Using GPAW with PBEsol, runs at several settings were made to find the share of Ta replaced by V at which the volume per atom of Ta2O5 (C2/c) is 10.2 Å³, within 0.1 Å³. Only the settings 0, 25, 50, 75 and 100 % were available for the runs.

I started with a run at 25 %, which gives 11.6 Å³.

This value is higher than the target, and to find out which way to go a second run was made at 0 %, which gives 12.0 Å³.

The previous step went the wrong way, and so the next run at 75 %, on the other side, gives 10.8 Å³.

The previous step went the right way without getting far enough, and so the next run at 100 %, further on, gives 10.2 Å³.

Since this result lies within the tolerance, the search was complete after four runs.